## Choice of a crystal with a prescribed minimum direct gap from crystals of space group P-6m2

I searched 9 crystals of space group P-6m2 for a minimum direct gap of 1.17 eV within 0.03 eV. The minimum direct gap of each candidate was computed individually with r2SCAN in the unnamed plane-wave code. All structures had first been relaxed using r2SCAN+rVV10. The following table gives the known mean atomic mass for every candidate.

```
candidate  mean atomic mass (u)
W3MoO8                     64.6
LaPbPI2                   126.2
Ga2BrN                     58.3
ZnPbSe2                   107.6
W3MoS8                     75.3
W3MoTe8                   139.0
W3MoSe8                   106.6
YPbPI2                    116.2
ScPbPI2                   107.4
```

Among crystals of space group P-6m2, a higher mean atomic mass has mostly gone with a smaller minimum direct gap in earlier results. This guided the choice of candidates.

1. A first calculation for YPbPI2 gave 1.13 eV.
2. This is too low, so I turned to a crystal with a lower mean atomic mass: ScPbPI2, whose mean atomic mass is 107.4 u. It gave 1.17 eV.

With this result inside the tolerance, this crystal is the one sought, found after two runs.